**Finding the pressure that gives PbBi2Te4 (I-4m2) a target lattice parameter a**

For PbBi2Te4 (I-4m2), I want the pressure that puts the lattice parameter a at 6.149 Å, within 0.010 Å. The runs use PBE in the unnamed code. My calculations cover 0, 1.5, 3 and 6 GPa and nothing else.

The first run, at 0 GPa, gives 6.388 Å.

The value so far is too high. Since pressure usually shortens the lattice parameters, I moved to 1.5 GPa, which gave 6.314 Å.

A linear estimate from the last two runs puts the target near 4.8 GPa, so I run at 6 GPa, the closest available setting. It gives 6.143 Å.

That is close enough to the target of 6.149 Å, and the search ends here.

I collect the runs from this section in the following table, in chronological order.

```
pressure (GPa)  a (Å)
0               6.388
1.5             6.314
6               6.143
```